Among 11 crystals of space group Cm that contain tin, which reaches a volume per atom of 26.8 Å³ to within 0.6 Å³? Calculations with UPET at the PET-OMAD-S level, one crystal at a time, decide it.

The mean atomic mass is already known for all candidates:

```
candidate     mean atomic mass (u)
Si2SnPbC2                    67.68
Ba2Li2Cd3Sn3                 98.19
Cd2Sn2AsP3                   78.76
Cu2SnS3                      57.00
Si3Ge6SnPb2                  87.76
Si2Ge3Sn                     65.46
Si2Ge7Sn3                    76.73
Si4GeSn2C                    54.30
ZrSiGe4Sn2                   80.91
Si2GeSn3N8                   42.64
Si2Ge3SnC6                   38.74
```

Earlier results for crystals of space group Cm that contain tin show that those with a higher mean atomic mass mostly have a larger volume per atom, which guides the choice.

We start with Si3Ge6SnPb2, which gives 25.5 Å³. Too low. Next is Ba2Li2Cd3Sn3, with the higher mean atomic mass of 98.19 u, giving 26.5 Å³. The result is within tolerance, so this is the crystal sought, and the search ends after two runs.